## Screening crystals that contain bromine by elastic constant C13

Aim: among 8 crystals that contain bromine, find one with an elastic constant C13 of 17.38 GPa, within 1.00 GPa. Candidates are calculated one by one with PBEsol in VASP.

The formation energy of every candidate is already known from earlier calculations. The values are these.

| candidate | formation energy (eV/atom) |
|---|---|
| Ag3BrCl2 (I4/mmm) | -0.40 |
| Ca2BrN (R-3m) | -1.56 |
| KTiPBr2 (P-6m2) | -1.09 |
| Cu2BrCl (P3m1) | -0.37 |
| KZrPBr2 (P-6m2) | -1.24 |
| SrCaPBr (P4/mmm) | -1.49 |
| Rb2Mg2I3Br3 (P-6m2) | -1.57 |
| ScV2BrN2 (P-6m2) | -1.09 |

Earlier results suggest a rule for crystals that contain bromine. Those with a higher formation energy mostly show a higher elastic constant C13, and the next candidate is picked accordingly.

1. The search starts with SrCaPBr, whose elastic constant C13 comes out at 10.75 GPa.
2. That is too low, so next comes a crystal with a higher formation energy: KTiPBr2, at -1.09 eV/atom. It gives 17.97 GPa.

This crystal is the one sought. The search is complete after two runs.